Screening crystals of space group P1 by density

Among 15 crystals of space group P1, I want one whose density is 3.0 g/cm³, within 0.2 g/cm³. I run PBE in VASP 6.6.1, one candidate after another. The mean atomic mass is known in advance for all candidates:

<table>
<tr><th>candidate</th><th>mean atomic mass (u)</th></tr>
<tr><td>Bi2Te2O3</td><td>103</td></tr>
<tr><td>ZnH2I4</td><td>82</td></tr>
<tr><td>SiC</td><td>20</td></tr>
<tr><td>ZnInCdAgSe4</td><td>90</td></tr>
<tr><td>Nb2PdSe5</td><td>86</td></tr>
<tr><td>Mo2F3</td><td>50</td></tr>
<tr><td>Be6S</td><td>12</td></tr>
<tr><td>Cu3Ag2RhIr6</td><td>139</td></tr>
<tr><td>Zr2SiC2</td><td>47</td></tr>
<tr><td>Hf2SnTe6</td><td>138</td></tr>
<tr><td>Be</td><td>9</td></tr>
<tr><td>Ga4AsP3</td><td>56</td></tr>
<tr><td>Cd5O2</td><td>85</td></tr>
<tr><td>GaAlAs2</td><td>62</td></tr>
<tr><td>Si3B5</td><td>17</td></tr>
</table>

Earlier results for crystals of space group P1 show that those with a higher mean atomic mass mostly have a higher density. I use this to choose candidates.

Starting with Hf2SnTe6: 6.7 g/cm³.

The result is above the target, so the next pick has a lower mean atomic mass. That is Nb2PdSe5, with 86 u, and it gives 4.0 g/cm³.

A linear estimate gives a mean atomic mass of about 67 u. Among the remaining candidates, GaAlAs2 is closest with 62 u. It gives 4.3 g/cm³.

The rule of thumb fails for GaAlAs2: its result moved away from the target. The mean atomic mass alone is not enough. I continue. With the value too high, Mo2F3 is chosen next for its lower mean atomic mass of 50 u. Its result is 5.5 g/cm³.

Against expectation, Mo2F3 ends up further from the target. Other things besides the mean atomic mass matter. I carry on. To lower the result, the search moves to a lower mean atomic mass, selecting SiC (20 u). The value obtained is 3.0 g/cm³.

That is the crystal sought. I needed five runs to find it.